Selecting among crystals of space group Cm by density of states near the Fermi level

The candidates are 16 crystals of space group Cm, and the target is a density of states near the Fermi level of 0.369 states/eV per atom, within 0.020 states/eV per atom. Calculations with PBEsol in SIESTA 5.4.2 treat them one at a time. Before these calculations, the geometries were relaxed with r2SCAN.

Each candidate comes with a known mean atomic mass, listed here.

| candidate | mean atomic mass (u) |
|---|---|
| ZrW3Si5 | 87.02 |
| NbW4Mo2 | 145.74 |
| Al2GaAuSb4 | 100.96 |
| TiW3Si5 | 82.20 |
| AlB3SbN3 | 27.90 |
| TaW3Si5 | 96.99 |
| WMo2Si5Ge | 65.42 |
| W2MoSi5Ge | 75.19 |
| Ga2InAsN2 | 59.53 |
| W3Si4Ge2 | 89.90 |
| ZrCu | 77.39 |
| TaMo2Si5Ge | 65.10 |
| Ti3CrCN3 | 31.20 |
| VMo2Si5Ge | 50.66 |
| Ni3Sn3Bi | 105.88 |
| Ta4VCN4 | 84.28 |

The choice is guided by earlier results for crystals of space group Cm: in these, a higher mean atomic mass mostly comes with a higher density of states near the Fermi level.

First, Ni3Sn3Bi is calculated, giving a density of states near the Fermi level of 0.469 states/eV per atom. This is too high, so a crystal with a lower mean atomic mass is next: W3Si4Ge2, with 89.90 u. It gives 0.123 states/eV per atom. From a linear estimate, the target should correspond to a mean atomic mass of about 101.26 u. Next is Al2GaAuSb4, whose mean atomic mass of 100.96 u is nearest to that, giving 0.392 states/eV per atom. Joining the last two points by a straight line gives about 100.01 u as the mean atomic mass for the target. Among those left, TaW3Si5 at 96.99 u is nearest, with a result of 0.374 states/eV per atom. The target of 0.369 states/eV per atom is met by TaW3Si5, at 0.374 states/eV per atom, after four runs.